## Biaxial strain in the (001) plane as a means to set the mean nearest-neighbour distance of Ba2TiSnO6 (Fm-3m)

At which biaxial strain in the (001) plane does the mean nearest-neighbour distance of Ba2TiSnO6 (Fm-3m) come to 2.1721 Å, within 0.0020 Å? This is answered with PBE in VASP 6.6.1. The calculations cover only the settings -2, -1, 0, +1 and +2 %.

The first run, at 0 %, gives 2.1874 Å. The result so far is too high. Since stretching a crystal usually moves its atoms apart, the next setting is −1 %. It gives 2.1726 Å. The result is close enough to the target. The search took two runs.